Which of these 16 crystals that contain cobalt has a density of states near the Fermi level of 0.185 states/eV per atom? We accept anything within 0.030 states/eV per atom and check candidates one by one with vdW-DF2 calculations in SIESTA. We took the structures as relaxed with PBEsol and did not relax them again. The mean atomic mass is known for each crystal on the list:

| candidate | structure | mean atomic mass (u) |
|---|---|---|
| CoWSi4 | P4/mmm | 59 |
| Co3Sn2S2 | R-3m | 68 |
| Co2SiGe | P4/mmm | 55 |
| Co3Ag | P-6m2 | 71 |
| Zr2InCoNi | Cmmm | 83 |
| ZrCo2Si2 | I4/mmm | 53 |
| CoRuSi4 | P4/mmm | 45 |
| Co2Ni | CdI2 type | 59 |
| CoNiSiGe | Pmc2_1 | 55 |
| LaCo2B2 | I4/mmm | 56 |
| FeCo2Ni4Ag | Pmm2 | 65 |
| Co3Cu3Sn2 | Amm2 | 76 |
| CoNiSi4 | P4/mmm | 38 |
| Al2Co3Cu3 | Amm2 | 53 |
| CoRh | NiAs type | 81 |
| YCo2Si2 | I4/mmm | 53 |

Earlier results for crystals that contain cobalt show that those with a higher mean atomic mass mostly have a higher density of states near the Fermi level, and we use this to guide the choice. The first candidate is Co3Cu3Sn2, which gives 0.901 states/eV per atom. The result exceeds the target. The next choice, CoRuSi4, has a lower mean atomic mass of 45 u and gives 0.424 states/eV per atom. The result exceeds the target, so a lower mean atomic mass is needed. CoNiSi4 has 38 u and gives 0.185 states/eV per atom. So this crystal is the one we wanted, and we are done.